# The share of Sr replaced by Pb that gives SrO (rock salt) a chosen lattice parameter a

At which share of Sr replaced by Pb does the lattice parameter a of SrO (rock salt) reach 5.167 Å? A deviation of 0.003 Å is allowed. The runs use r2SCAN in the unnamed plane-wave code. The settings at which a calculation may be performed are restricted to 0, 25, 50, 75 and 100 %.

The first result is 5.215 Å. It comes from the run at 100 %.

An end setting was tried first, and the value was too high. The remaining settings all lie on one side of it. Next comes 75 %, which gives 5.199 Å.

A linear estimate puts the target near 25 %. The nearest setting available is 25 %. There the result is 5.169 Å.

The target is met within the tolerance. That ends the search after three runs.